**Determination of the share of Ge replaced by Si that yields a prescribed density in Cu2Ge (P4/nmm)**

The share of Ge replaced by Si at which the density of Cu2Ge (P4/nmm) reaches 7.42 g/cm³, within 0.07 g/cm³, is sought here by calculations with r2SCAN in GPAW. The settings considered here are restricted to 0, 25, 50, 75 and 100 %.

The first run, at 0 %, yields 8.10 g/cm³.

Since the result at the outermost setting already exceeded the target, only settings on one side were left. The calculation was then repeated with 25 %, which gave 7.77 g/cm³.

From a straight line through the two most recent results, the target is expected at about 52 %. The run is made at 50 %, the nearest available setting, and gives 7.43 g/cm³.

The result is therefore sufficiently close to the target of 7.42 g/cm³, and no further runs were needed.